Task: find the share of Ge replaced by Zr at which SiGe3O8 (P2/m) has a lattice parameter b of 3.01 Å ± 0.02 Å, using PBEsol in VASP 6.6.1. Only 0, 33.3, 66.7 and 100 % are available as settings for the runs.

At 33.3 %, the first result is 2.93 Å. The value is too low, and with only one run the direction is open, so a second run is made at 100 %. Result: 3.14 Å. The linear estimate from the last two runs is about 59 %, so the next run is at 66.7 %, the closest available setting: 3.01 Å. That meets the target 3.01 Å within the tolerance. Search complete after three runs.